Calculations with SevenNet-l3i5 in SevenNet are used to track down the biaxial strain in the (001) plane at which the mean nearest-neighbour distance of Ba2NbInO6 (P4/mmm) comes to 2.215 Å, allowing a margin of 0.001 Å. Runs are available at -1, -0.5, 0, +0.5 and +1 % and at no other settings.

A first calculation at +0.5 % yields 2.220 Å. So far the result is too high. Physics offers a guide here: stretching a crystal usually moves its atoms apart. Following that hint, the next run uses -0.5 % and yields 2.211 Å. A straight line through the last two runs reaches the target at about -0.06 %. The nearest available setting is 0 %, which gives 2.215 Å. This result is close enough to the target of 2.215 Å, and the search stops.